### Finding the biaxial strain in the (10-10) plane that gives ZnCd2Te2Se (P3m1) a target mean nearest-neighbour distance

At which biaxial strain in the (10-10) plane does the mean nearest-neighbour distance of ZnCd2Te2Se (P3m1) come to 2.644 Å, within 0.001 Å? Calculations with PBEsol in GPAW 26.7.0 answer the question. A run is possible at -1.6, -0.8, 0, +0.8 and +1.6 %, and at no setting in between or beyond.

The search begins at -0.8 %, which gives 2.631 Å.

Because the value is too low and stretching a crystal usually moves its atoms apart, the search chooses 0 % next. That run returns 2.639 Å.

A linear estimate from the last two runs puts the target near +0.50 %. We run at +0.8 %, the closest setting available, and obtain 2.644 Å.

The result is close enough to the target, and no further run is needed.

This table collects the runs described so far and keeps their order of execution.

| strain (%) | mean nearest-neighbour distance (Å) |
|---|---|
| -0.8 | 2.631 |
| 0 | 2.639 |
| 0.8 | 2.644 |